# Finding the thickness of a film with (001) faces that gives CoSi (P2_13) a chosen work function

The aim is to find the thickness of a film with (001) faces at which CoSi (P2_13) has a work function of 4.61 eV, to within 0.01 eV. Each trial setting is calculated with PBE using GPAW. The atomic positions and cell shapes had already been relaxed with PBEsol, not with the method used for these calculations. Runs are available at 4.4, 6.6, 8.8 and 11 Å and at no other settings.

The search opens with a run at 8.8 Å, which gives 4.51 eV. This is too low. With a single run we cannot tell which direction to move, so a second run is made at 11 Å. It gives 4.50 eV. That moved away from the target. We therefore try 4.4 Å, on the opposite side, and get 4.61 eV. That is within the tolerance, and the search stops here, after three runs in total.